**Exercise: setting the volume per atom of GeBi2Sb2Te7 (P3m1) by changing the biaxial strain in the (0001) plane**

We want to know at which biaxial strain in the (0001) plane the volume per atom of GeBi2Sb2Te7 (P3m1) comes to 32.92 Å³, allowing 0.02 Å³ either way. rev-vdW-DF2 calculations in VASP will tell us. You can only run the calculation at the following settings: 0, +0.5, +1 and +1.5 %.

The calculation at +0.5 % comes out at 32.63 Å³. At this point the result is too low, and stretching a crystal usually gives it more volume. The search therefore continues with +1 %, which yields 32.78 Å³.

From a straight line through the last two points, the target should lie near +1.47 %. The closest setting we can use is +1.5 %, and there the result is 32.91 Å³. This lies within the tolerance of the target, so no further runs are needed.

To keep track, every run mentioned above is listed here in the order in which it was made.

| strain (%) | volume per atom (Å³) |
|---|---|
| 0.5 | 32.63 |
| 1 | 32.78 |
| 1.5 | 32.91 |